Tuning the density of MnFe2Ni9 (P4/mmm) by varying the biaxial strain in the (001) plane

The task is to find the biaxial strain in the (001) plane at which MnFe2Ni9 (P4/mmm) has a density of 8.381 g/cm³, within 0.008 g/cm³. The calculations are carried out with MACE-MPA-0 in MACE. The set of available settings is limited to 0, +0.75, +1.5 and +2.25 %.

The first run, at 0 %, gives 8.543 g/cm³. The value so far is too high. Since stretching a crystal usually lowers its density, the next setting should be +1.5 %, which gives 8.431 g/cm³. From a straight line through the two most recent points, the target lies near +2.17 %. At +2.25 %, the nearest available setting, the result is 8.380 g/cm³. That is within the tolerance, so the search finishes after three runs.

The runs discussed so far are summarised below, in the order in which they were performed.

| strain (%) | density (g/cm³) |
|---|---|
| 0 | 8.543 |
| 1.5 | 8.431 |
| 2.25 | 8.380 |